We calculate the volume per atom of 11 crystals that contain gallium one after the other with PBE in VASP 6.6.1, until a value lies within 0.60 Å³ of 24.91 Å³. The mean atomic mass of each candidate is known in advance:

<table>
<tr><th>candidate</th><th>mean atomic mass (u)</th></tr>
<tr><td>GaBiSe3 (P-6m2)</td><td>103</td></tr>
<tr><td>Ga4P3N (I-42m)</td><td>48</td></tr>
<tr><td>Ga2SnSe3 (P-4m2)</td><td>83</td></tr>
<tr><td>GaBiSe4 (P6/mmm)</td><td>99</td></tr>
<tr><td>Ga2In3B3N8 (P1)</td><td>39</td></tr>
<tr><td>AlGa2P3 (P6_3mc)</td><td>43</td></tr>
<tr><td>Ga5Sb3As2 (I-4m2)</td><td>86</td></tr>
<tr><td>AlGa2 (P-6m2)</td><td>55</td></tr>
<tr><td>Ga2PdS2 (P4mm)</td><td>62</td></tr>
<tr><td>GaBAs4 (F-43m)</td><td>63</td></tr>
<tr><td>Ga2B3 (R-3m)</td><td>34</td></tr>
</table>

Earlier results for crystals that contain gallium show that those with a higher mean atomic mass mostly have a larger volume per atom. This guides the choice of candidates.

1. The search begins with Ga5Sb3As2, which gives 27.39 Å³.
2. The result exceeds the target. Moving to a lower mean atomic mass, we take GaBAs4 (63 u), which gives 20.14 Å³.
3. A linear estimate from the last two results points to a mean atomic mass near 78 u. The closest remaining candidate is Ga2SnSe3, at 83 u, with 25.24 Å³.

This is the crystal the search was looking for.